Search among crystals that contain hafnium for a crystal with a set density

The question addressed is which of 13 crystals that contain hafnium has a density of 7.2 g/cm³, within 0.3 g/cm³. The density is calculated one candidate at a time with MACE-MPA-0 in MACE 0.3.16.

For all candidates, the mean atomic mass is known in advance. The values are given in the following table.

| candidate | mean atomic mass (u) |
|---|---|
| HfAg2WS6 (R3) | 77 |
| Hf2TiGeO8 (P-42m) | 50 |
| MgHfFe2Re2 (Pm) | 114 |
| ZrHfTiSiO8 (I-4) | 39 |
| HfTiPb2O6 (I4mm) | 74 |
| HfTiSnPbO6 (F-43m) | 65 |
| Zr2HfSiO8 (Cmm2) | 43 |
| HfNbC2 (R-3m) | 74 |
| Sr3Zr2HfO9 (P4/mmm) | 51 |
| HfMoGe (I4mm) | 116 |
| BaSrHfTiO6 (Pmm2) | 55 |
| HfTa2N3 (P-3m1) | 97 |
| SrHfSi3O9 (P-6c2) | 35 |

Earlier results for crystals that contain hafnium show that those with a higher mean atomic mass mostly have a higher density. This trend is used to guide the choice of candidates.

A first calculation was made for Sr3Zr2HfO9, giving 5.8 g/cm³. To bring the result up, a candidate with a higher mean atomic mass is needed. The next calculation is for HfTiSnPbO6, with a mean atomic mass of 65 u, and gives 8.1 g/cm³. The linear estimate based on the last two results is a mean atomic mass of about 60 u. Since BaSrHfTiO6, with 55 u, comes nearest among the remaining candidates, it was chosen, and 6.6 g/cm³ was found. At this stage the search is considered complete, with no crystal found. The results so far, read together with the search rule, point to a mean atomic mass between 55 u and 65 u. No untried candidate is located in that range. Of all the results, the one for BaSrHfTiO6 came closest, at 6.6 g/cm³. The total effort amounted to three runs.